Among 13 crystals that contain iron, one with a net spin moment per atom of 1.071 μB, within 0.060 μB, was searched for by calculating candidates one by one with r2SCAN in GPAW 26.7.0. The crystal structures used here had previously been relaxed with PBE.

As a starting point, the following table gives the density of states near the Fermi level of each candidate from earlier calculations.

| candidate | structure | DOS within 0.2 eV of the Fermi level (states/eV per atom) |
|---|---|---|
| Fe3Pd | Cu3Au type | 1.0 |
| AlFeAsN | P3m1 | 0.5 |
| FeGe | P6/mmm | 0.5 |
| Cr3Ga2Fe3C2 | P-4m2 | 0.8 |
| Fe2CoNi | P4/mmm | 0.9 |
| FeNi | CsCl type | 1.3 |
| ZrFe2 | cubic Laves | 0.6 |
| RbScFeN2 | P-4m2 | 0.4 |
| Fe3Pd | P-6m2 | 1.0 |
| AlFeNi2 | P4/mmm | 0.6 |
| CaFeCoBi2 | I-4m2 | 0.5 |
| MnFeCo2 | Cmm2 | 0.7 |
| Ga2Fe | P4/mmm | 0.3 |

Among crystals that contain iron, a higher density of states near the Fermi level has mostly gone with a larger net spin moment per atom in earlier results. The search was guided by this relation.

1. We began with Ga2Fe, whose net spin moment per atom comes out as 0.778 μB.
2. Next, AlFeAsN was chosen for its higher density of states near the Fermi level of 0.5 states/eV per atom, since the previous value was too low. It yields 1.081 μB.

The search among crystals stopped here, with the sought crystal identified after two runs.